At what pressure does the mean nearest-neighbour distance of K2TaCl6 (Fm-3m) come to 2.617 Å, within a tolerance of 0.002 Å? This is settled by calculations at the PET-OMAD-S level in UPET. Calculations are, however, available only at 0, 0.5, 1 and 2 GPa, so the answer must be drawn from these settings alone.

At 0 GPa, the calculation yields 2.628 Å. Because pressure usually brings the atoms closer together, a value that is too high indicates which side of the range to explore. The next run, at 1 GPa, yields 2.609 Å. Taking the last two results to lie on a straight line gives an estimate of about 0.58 GPa, and the run is made at the nearest available setting, 0.5 GPa. It gives 2.618 Å. The target of 2.617 Å is thereby met to within the tolerance, and the search stops here.

The table that follows sets out all of these runs in the sequence in which they were performed.

```
pressure (GPa),mean nearest-neighbour distance (Å)
0,2.628
1,2.609
0.5,2.618
```